## The ionisation energy of films with (010) faces and a search for a target value

Using CP2K with PBE, the ionisation energy is calculated for one candidate at a time, to find which of 11 films with (010) faces has a value of 5.07 eV, within 0.09 eV. The band gap of each candidate is already known from earlier calculations and is listed in the table below.

| candidate | crystal structure | film | band gap (eV) |
|---|---|---|---|
| AlIn4As5(010) | Cm | 4.3 Å | 1.64 |
| Ge5Te3SeS(010) | Cm | 4.1 Å | 0.96 |
| BaSn2PbS4(010) | – | 12 Å, Pb at the surface | 1.71 |
| Li3Zn2SbO6(010) | C2/m | 9.2 Å | 2.32 |
| Sc2AlInN4(010) | C2/m | 4.8 Å | 0.28 |
| Sr2BrCl3(010) | – | 13 Å, Br at the surface | 4.43 |
| Al2GaSbAs2(010) | Cm | 8.4 Å | 1.04 |
| AlGaIn2Sb4(010) | Cm | 11.4 Å | 0.59 |
| ZnCdSnO4(010) | – | 10 Å, Zn at the surface | 0.92 |
| SiGeN2O(010) | Cc | 11.4 Å | 2.31 |
| Zn5Te2SeS2(010) | Imm2 | 8.2 Å | 1.48 |

For films with (010) faces, previous calculations suggest that a larger band gap usually goes together with a higher ionisation energy. The search made use of this trend.

The first candidate is Sc2AlInN4(010), and its ionisation energy comes out as 3.86 eV. Since the result is below the target, a crystal with a larger band gap is chosen next. This is AlIn4As5(010), whose band gap is 1.64 eV, and it gives 5.26 eV. A linear estimate points to a band gap of about 1.46 eV. Among the remaining crystals, Zn5Te2SeS2(010) is closest (1.48 eV). For it, 5.09 eV is found. The result is within the tolerance, which means this crystal is the answer, found after three runs.